To find the thickness of a film with (001) faces that gives CsCl (rock salt) a band gap of 5.60 eV (within 0.02 eV), I ran a series of HSE06@PBE calculations in GPAW. All structures used here come from an earlier relaxation with PBEsol. The set of settings is fixed at 3.4, 6.9, 10.3 and 13.8 Å, and runs outside that set are not possible.

At 13.8 Å the result is 5.94 eV. At an end of the range, the first value was too high. There is nothing further out to try, so the search steps inward to 6.9 Å, where the value is 5.88 eV.

Still short of the target, though moving the right way, so I continued to 3.4 Å, which gives 5.61 eV. That falls within the tolerance around the target, which ends the search.